# Choosing the strain along [001] under uniaxial stress that gives CsCdF3 (cubic perovskite) a wanted minimum direct gap

For CsCdF3 (cubic perovskite), where does the minimum direct gap hit 3.972 eV, to within 0.010 eV, as we vary the strain along [001] under uniaxial stress? We find out with PBE+D3 in SIESTA 5.4.2. We're limited here, because the only settings available for a run are 0, +1.2, +2.4 and +3.6 %.

The first run is at 0 %, and it comes out at 4.179 eV. The first run lay at the limit of the available settings, and its value is too high. Of the settings left, +1.2 % is taken next. The result is 4.125 eV.

Drawing a straight line through the last two points puts the target near +4.6 %, so we go to +3.6 %, the closest available setting, and get 3.979 eV. That result is within the tolerance, and the search ends.